Crystals that contain magnesium with a desired band gap

This search identifies, among 10 crystals that contain magnesium, a crystal whose band gap equals 1.3 eV within 0.2 eV, calculating one candidate at a time (WC, FLEUR). Geometries come from an earlier relaxation with PBEsol.

Known values of mean atomic mass for all candidates are given below.

```
candidate          structure  mean atomic mass (u)
Mg2AgPt               P4/mmm                 87.89
LiMgGa2Ge2              P3m1                 52.66
SrMg2As2               P-3m1                 57.21
MgTe               rock salt                 75.95
MgSiO3                   R-3                 20.08
Mg4TeSeS2               P3m1                 45.99
MgZnAl4O8              F-43m                 23.26
RbMgH3      cubic perovskite                 22.56
MgNiSb          half-Heusler                 68.25
MgHgS2                   R3m                 72.25
```

Earlier results for crystals that contain magnesium show that a higher mean atomic mass mostly goes with a smaller band gap, which guides the choice.

1. The calculation begins with RbMgH3 and yields 2.2 eV.
2. The result exceeds the target. Next is MgZnAl4O8, with a higher mean atomic mass of 23.26 u, which yields 4.4 eV.
3. Against the rule of thumb, the value for MgZnAl4O8 moved away from the target. The mean atomic mass is therefore only a partial guide, and the search proceeds. To lower the result, the next candidate has a higher mean atomic mass: SrMg2As2 at 57.21 u, yielding 1.3 eV.

This crystal meets the target of 1.3 eV, ending the search after three runs.